For NaScNCl (R3m), the share of Na replaced by Li is sought at which the volume per atom comes to 13.80 Å³, within 0.10 Å³. Each run is a calculation with PBEsol in the unnamed plane-wave code. The set of settings at which calculations were possible is limited to 0, 33.3, 66.7 and 100 %.

At 33.3 %, the initial run yields 15.34 Å³. As the value is too high and the direction of change is not yet known, a further calculation is performed at 66.7 %. It gives 14.67 Å³. The direction was correct but the step too small. A further run at 100 % yields 13.78 Å³. This lies within the tolerance around the target of 13.80 Å³, and the search ends after three runs. An interpolation between the runs places the exact value of 13.80 Å³ at approximately 99.3 %.